On the biaxial strain in the (010) plane required for a given volume per atom of TaNbW2Se8 (Pmm2)

At which biaxial strain in the (010) plane does the volume per atom of TaNbW2Se8 (Pmm2) come to 20.9 Å³, within 0.1 Å³? Calculations with r2SCAN+D3(BJ), carried out in VASP 6.6.1, are used to answer this. Only the settings -3.6, -2.4, -1.2 and 0 % are available for the runs.

The initial calculation at 0 % yields 21.3 Å³. With the value too high, the choice of the next setting follows from physics: stretching a crystal usually gives it more volume. The run at −1.2 % gives 20.9 Å³. The target is thus met within the tolerance, and the search concludes after two runs.